# Finding the biaxial strain in the (100) plane that gives SiGeN2O (Cm) a chosen mean nearest-neighbour distance

At which biaxial strain in the (100) plane does the mean nearest-neighbour distance of SiGeN2O (Cm) come to 1.7105 Å, within 0.0005 Å? I answered this with calculations using PBE in VASP. Only -2.4, -1.6, -0.8 and 0 % can be used as settings.

Starting at 0 %, I obtain 1.7209 Å.

At this point the result was too high. It is known that stretching a crystal usually moves its atoms apart, so the next run used -0.8 % and gave 1.7171 Å.

A straight line through the last two runs reaches the target at about -2.19 %. The nearest available setting is -2.4 %, which gives 1.7106 Å.

This falls within the tolerance, which ends the search after three runs.

For reference, all of these runs are collected in the following table in the order I made them.

| strain (%) | mean nearest-neighbour distance (Å) |
|---|---|
| 0 | 1.7209 |
| -0.8 | 1.7171 |
| -2.4 | 1.7106 |